The task: find, among 13 crystals that contain indium, a crystal whose maximum zone-centre phonon frequency without LO shift is 190 cm⁻¹, within 20 cm⁻¹. Each candidate gets its own PET-OMat-S calculation in UPET. The next table collects the bulk modulus for each candidate, as found in earlier calculations.

| candidate | structure | bulk modulus (GPa) |
|---|---|---|
| AlGa2In3As6 | C2 | 53 |
| MnIn2FeO6 | P-6m2 | 160 |
| In2B2AsP3 | Pm | 63 |
| GaIn2N3 | Pm | 131 |
| Sc4AlInOs2 | Pmmm | 100 |
| V2Zn5In | C222 | 73 |
| InCuSn2 | P-6m2 | 55 |
| In4CuAuSn4 | C2 | 48 |
| InCuAgPt | Pmmm | 124 |
| GaInBiP | Pmm2 | 44 |
| Ga2InBAs4 | P3m1 | 64 |
| Y5InN6 | C2/m | 149 |
| Ga4In2As3P3 | P3m1 | 60 |

Among crystals that contain indium, a higher bulk modulus mostly goes with a higher maximum zone-centre phonon frequency without LO shift, according to earlier results. This guides our next pick.

1. Our first choice, GaIn2N3, yields 601 cm⁻¹.
2. We need a lower value, so we choose In4CuAuSn4, with a lower bulk modulus of 48 GPa. Its result is 153 cm⁻¹.
3. Linear estimate: a bulk modulus of about 55 GPa. Among the remaining crystals, InCuSn2 (55 GPa) comes nearest, and its result is 177 cm⁻¹.

This is the crystal we are looking for, so the search stops here.